Which of 10 point defects in crystals that contain silicon has a gap between filled and empty levels of 0.700 eV, within 0.040 eV? To find out, I calculated the gap between filled and empty levels for one candidate at a time. I used r2SCAN in the unnamed code.

Earlier calculations provide the distance to the site's neighbours of all candidates. These values are listed below.

```
candidate,crystal structure,defect,mean distance to neighbours (Å)
Mg2SiSnO6,R3,"Sb-doped, cell of 40 atoms",2.1030
SiS2,I-42d,"Ge-doped, cell of 48 atoms",2.2277
Si5Ge6Sn,C2,"Sb-doped, cell of 48 atoms",2.6457
TiFe4Si3,P4/mmm,"N-doped, cell of 32 atoms",2.3270
Si2GeSn,R3m,"P-doped, cell of 28 atoms",2.5225
SrSiO3,cubic perovskite,"H-doped, cell of 40 atoms",1.9526
La2Si2O7,P2_1/m,"Cl-doped, cell of 44 atoms",2.0945
MgSiP2,I-42d,"Ge-doped, cell of 40 atoms",2.3618
SiGeO4,C2,"Bi-doped, cell of 36 atoms",2.1029
ZnAg2SiS4,Pc,"Cu-doped, cell of 32 atoms",2.2931
```

Earlier results for point defects in crystals that contain silicon show a trend. Those with a larger distance to the site's neighbours mostly have a smaller gap between filled and empty levels. We use this to guide the choice. The first candidate is P-doped Si2GeSn. Its gap between filled and empty levels comes out as 0.000 eV. The value lies below the target. A crystal with a smaller distance to the site's neighbours is therefore next. This is Ge-doped MgSiP2, at 2.3618 Å. The result is 0.704 eV. The target of 0.700 eV is met within the tolerance. The search over crystals took two runs.